**Which biaxial strain in the (11-20) plane gives the wanted volume per atom for GaCo4Ge3 (R3)**

The task is to find the biaxial strain in the (11-20) plane at which the volume per atom of GaCo4Ge3 (R3) reaches 12.31 Å³, within 0.03 Å³. Calculations with PBEsol in GPAW answer it. Settings are fixed in advance. They are -2, -1, 0, +1 and +2 %, and runs are possible at these only.

The opening run uses 0 %. It yields 12.02 Å³.

So far the result is too low. Since stretching a crystal usually gives it more volume, the search moves to +2 %. That run gives 12.30 Å³.

This is within the tolerance. The search ends.